Adjusting biaxial strain in the (0001) plane in Al2SbAs (R3m) until the minimum direct gap matches the target

Target for Al2SbAs (R3m): a minimum direct gap of 0.286 eV, within 0.007 eV. I change the biaxial strain in the (0001) plane and calculate each setting with PBE in VASP 6.6.1. My runs have to be done at one of -1.6, -0.8, 0, +0.8 and +1.6 %.

Run 1 at 0 %: 0.361 eV. The value is above the target. To find out which way to move, I ran −0.8 %, which gives 0.396 eV. The last two runs, joined by a straight line, point to about +1.71 %. The closest I can take is +1.6 %, which gives 0.284 eV. This is within tolerance, so the search ends after three runs.